### Finding the biaxial strain in the (11-20) plane that gives CdO (wurtzite) the right maximum zone-centre phonon frequency without LO shift

The question is which biaxial strain in the (11-20) plane gives CdO (wurtzite) a maximum zone-centre phonon frequency without LO shift of 424.7 cm⁻¹, within a tolerance of 0.4 cm⁻¹. Each step is a calculation with PET-OMat-S, carried out in UPET. Because runs can only be performed at 0, +1, +2 and +3 %, the question comes down to choosing among these settings.

At 0 %, the opening run comes out at 426.7 cm⁻¹. The search began at the edge of the range, where the result turned out too high. That narrowed the options to settings on one side only, and the following run, with +2 %, gives 418.7 cm⁻¹.

The runs at 0 % and +2 % fall on either side of the target, so the next one goes to +1 %, between them, giving 424.5 cm⁻¹. This is within the tolerance of the target value, so no further runs are needed. Between the runs, the value would hit exactly 424.7 cm⁻¹ at about +0.91 %.

Here is the full set of runs, in the order in which they were performed.

| strain (%) | max. phonon at Γ, no LO shift (cm⁻¹) |
|---|---|
| 0 | 426.7 |
| 2 | 418.7 |
| 1 | 424.5 |